Density of SiO2 (rutile) as a function of strain along [110] under uniaxial stress

The aim is to find the strain along [110] under uniaxial stress at which SiO2 (rutile) has a density of 4.31 g/cm³, within 0.01 g/cm³. The density is calculated with BKS in LAMMPS. The available settings are limited to -2, -1, 0, +1 and +2 %.

The search begins at 0 %, with a result of 4.36 g/cm³.
So far the value is too high. The next setting, +2 %, is chosen on the side indicated by the fact that stretching a crystal usually lowers its density, and it gives 4.31 g/cm³.
This run is within the tolerance, and the search concludes after two runs.